### Selection by minimum optical phonon frequency from crystals of space group P-6m2

Which of 11 crystals of space group P-6m2 has a minimum optical phonon frequency of 92 cm⁻¹, within 4 cm⁻¹? Minimum optical phonon frequency is calculated for one candidate at a time with PBEsol in CP2K 2026.2.

The table lists the bulk modulus of every candidate, taken from earlier calculations.

| candidate | bulk modulus (GPa) |
|---|---|
| K3IBr2 | 13.7 |
| Zr2TaNbN4 | 304.4 |
| In3IBr2 | 18.1 |
| RhRu3 | 333.9 |
| TaNbN2 | 347.6 |
| HfMoN2 | 262.3 |
| LaLuO3 | 109.9 |
| W2SiGe | 214.7 |
| Tl3IBr2 | 19.1 |
| W2SiB | 266.1 |
| LaScO3 | 116.2 |

Earlier results for crystals of space group P-6m2 show that those with a higher bulk modulus mostly have a higher minimum optical phonon frequency. This guides the choice of candidates. The first candidate is In3IBr2. Its minimum optical phonon frequency is 42 cm⁻¹. The result falls short of the target. The next choice, W2SiGe, has a higher bulk modulus of 214.7 GPa and gives 143 cm⁻¹. Fitting a straight line to the last two points gives a bulk modulus of about 115.4 GPa. LaScO3, at 116.2 GPa, is the nearest match left. It yields 106 cm⁻¹. Linear estimate from the last two results: bulk modulus ≈ 78.9 GPa. Nearest remaining candidate: LaLuO3 (109.9 GPa), result 55 cm⁻¹. The search ended without a match. Based on the results so far and the rule that guided the search, the wanted crystal should have a bulk modulus between 109.9 GPa and 116.2 GPa. None of the untried candidates lies in that range. The closest result was that of LaScO3, at 106 cm⁻¹.